### Matching a required ionisation energy within films with (100) faces

An ionisation energy of 5.446 eV, to within 0.100 eV, is sought among 12 films with (100) faces. One candidate at a time is calculated with LDA in GPAW. Prior to these calculations, all structures were relaxed using r2SCAN.

Earlier calculations have given the band gap for every candidate. These values are collected below.

| candidate | crystal structure | film | band gap (eV) |
|---|---|---|---|
| Sr2ZrTiO6(100) | I4/m | 11.2 Å | 2.850 |
| CdHgS2(100) | Pca2_1 | 7.2 Å | 1.260 |
| Ga3Sb2As(100) | I-4m2 | 8.5 Å | 0.401 |
| GaIn2SbAs2(100) | Imm2 | 8.6 Å | 0.843 |
| InI(100) | Cmcm | 9.5 Å | 1.774 |
| Zn3TeSeS(100) | Imm2 | 6.1 Å | 1.469 |
| Mg2SeS(100) | Pmmn | 3.8 Å | 1.822 |
| Bi2O3(100) | P2_1/c | 10.8 Å | 2.359 |
| Ga3Sb2P(100) | Imm2 | 8.3 Å | 0.806 |
| AlGa2P3(100) | C2 | 5.8 Å | 0.479 |
| ZrO2(100) | P4_2/mnm | 9.7 Å | 3.849 |
| CdSeO4(100) | Pmn2_1 | 13.1 Å | 2.025 |

Among films with (100) faces, those with a larger band gap have mostly been found to have a higher ionisation energy as well. The choice is guided accordingly. The first crystal calculated is Mg2SeS(100), with an ionisation energy of 5.748 eV. The value exceeds the target. Next, Zn3TeSeS(100) is chosen for its smaller band gap (1.469 eV), and 5.526 eV is obtained. This is the crystal that was sought, and the search ends after two runs.